We ask at which biaxial strain in the (001) plane the volume per atom of Cu4BiAs3S4 (Pm) reaches 20.34 Å³, within 0.03 Å³. We answer this with PBEsol calculations in VASP. Calculations are available only at -1.6, -0.8, 0, +0.8 and +1.6 %.

The initial setting is 0 %. It yields 20.00 Å³. The result to date is too low. The next step follows from the fact that stretching a crystal usually gives it more volume. Setting +0.8 % gives 20.17 Å³.

The last two runs define a straight line. This line meets the target at about +1.60 %. We use +1.6 %, the nearest available setting, and obtain 20.35 Å³. This is within the tolerance, so no further run is needed.